The question was at which pressure the density of W4N3 (I4/mmm) comes to 17.290 g/cm³, within 0.020 g/cm³. I answered it by calculations with PET-OMAD-S in UPET. Please keep in mind that the runs are restricted to 0, 2, 4 and 8 GPa.

I began at 2 GPa, which gave 17.025 g/cm³. With the result too low, I relied on the fact that pressure raises the density. That points towards 4 GPa, which gave 17.119 g/cm³. A linear estimate based on the last two runs gives about 7.6 GPa, so I took the nearest available setting, 8 GPa. It gave 17.299 g/cm³. With this result the target is met within the tolerance, after three runs.